## Finding the strain along [100] under uniaxial stress that gives Sb2S3 (C2/m) a target band gap

The study seeks the strain along [100] under uniaxial stress at which Sb2S3 (C2/m) has a band gap of 1.83 eV, within 0.01 eV. We run PBE0@PBE in GPAW 26.7.0 to find it. A relaxation with PBE+D3(BJ) precedes these calculations and fixes the structures. Runs are available at -4.5, -3, -1.5 and 0 % and at no other setting.

Our first run uses 0 % and returns 2.00 eV.

The opening run at the edge of the range returns a value above the target. That leaves settings on one side only, and −3 % comes next, with a result of 1.92 eV.

Still short of the target, we push on in the same direction to −4.5 %, which gives 1.83 eV.

The result lies within the tolerance, which ends the search after three runs.